I searched for the pressure that gave ThLi2N2 (P-3) a volume per atom of 12.61 Å³ within 0.06 Å³, calculating each setting with r2SCAN in the unnamed plane-wave code. The set of settings open to calculation was 0, 3, 6 and 9 GPa, and nothing else.

Starting at 0 GPa, I got 13.04 Å³. The result so far was too high, and pressure lowers the volume per atom. That pointed to 6 GPa as the next setting, which gave 12.44 Å³.

A straight line through the last two runs reached the target at about 4.3 GPa. The nearest available setting was 3 GPa, which gave 12.72 Å³. The target of 12.61 Å³ could not be reached with the available settings. It sat between the results for the adjacent settings 3 GPa and 6 GPa, neither of which was within the tolerance. 3 GPa was the closer one, at 12.72 Å³, and linear interpolation suggested about 4.2 GPa.